## Locating a prescribed bulk modulus among crystals of three elements

Question: which of the 11 crystals of three elements has a bulk modulus of 27.7 GPa, within 6.0 GPa? The bulk modulus is calculated with r2SCAN in the unnamed code, one candidate at a time.

Values of shortest interatomic distance from earlier calculations are as follows.

| candidate | shortest distance (Å) |
|---|---|
| BaZrO3 (cubic perovskite) | 2.10 |
| CsPbI3 (cubic perovskite) | 3.17 |
| LiNbO3 (R-3c) | 1.96 |
| BaTiO3 (Amm2) | 1.85 |
| CuInS2 (chalcopyrite) | 2.31 |
| PbTiO3 (cubic perovskite) | 1.97 |
| BaTiO3 (R3m) | 1.87 |
| BaSnO3 (cubic perovskite) | 2.07 |
| PbZrO3 (Amm2) | 2.02 |
| CsPbCl3 (cubic perovskite) | 2.84 |
| CsSrF3 (cubic perovskite) | 2.38 |

Trend for crystals of three elements from earlier results: larger shortest interatomic distance, mostly lower bulk modulus. The candidates are chosen accordingly. Run 1, CuInS2: 73.6 GPa. Above the target, so the choice moves to a larger shortest interatomic distance. CsPbCl3 (2.84 Å) gives 24.9 GPa. This crystal is the one sought, and the search ends.